# Which of the crystals that contain tellurium has the wanted band gap

Problem: which of the 14 crystals that contain tellurium has a band gap of 0.37 eV, to within 0.07 eV? The band gap is calculated with LDA in GPAW 26.7.0, one candidate at a time. All structures were first relaxed using PBE. Each candidate's mean atomic mass is already available and is listed here.

| candidate | mean atomic mass (u) |
|---|---|
| Zn5Te2SeS2 (Imm2) | 73 |
| Al4Te2SeS (Pm) | 59 |
| BaAlGaTe4 (I222) | 106 |
| Mn3Zn2CdTe6 (P312) | 98 |
| Co3NiTe4 (P2/m) | 93 |
| Mg4TeSe2S (I-42m) | 52 |
| Zn3TeSeS (Cm) | 72 |
| ZnHg2Te2S (P3m1) | 126 |
| Ge2SnTeSe2 (P3m1) | 92 |
| Rb2HfCdTe4 (P-6m2) | 122 |
| Ga2NiTe4 (P-42m) | 101 |
| ZnCd2Te3 (P3m1) | 112 |
| ZnTe (zinc blende) | 96 |
| ZnBe3TeSe2S (Cm) | 51 |

In earlier results for crystals that contain tellurium, the mean atomic mass and band gap mostly move in opposite directions, a higher mean atomic mass going with a smaller band gap. This shapes the choice.

The first candidate is ZnTe. Its band gap comes out at 0.86 eV.

Since the value exceeds the target, we choose a higher mean atomic mass: ZnCd2Te3 (112 u), which gives 0.38 eV.

That is close enough to the target, so this crystal is the answer.